This search looks for the pressure that gives Al2SbAs (P4/mmm) a lattice parameter a of 3.8632 Å, within 0.0030 Å. All runs use PBEsol in VASP. The available settings are 0, 1, 2 and 4 GPa. No others can be run.

First setting 0 GPa. The value comes out as 3.8945 Å. The result is too high. From physics, pressure usually shortens the lattice parameters. That points to 1 GPa as the next setting. 1 GPa gives 3.8784 Å. Drawing a straight line through the two latest runs points to about 1.9 GPa. So the next run is at 2 GPa, which gives 3.8633 Å. This is within the tolerance. The search ends here.

The runs described so far are collected in the table below, first to last.

| pressure (GPa) | a (Å) |
|---|---|
| 0 | 3.8945 |
| 1 | 3.8784 |
| 2 | 3.8633 |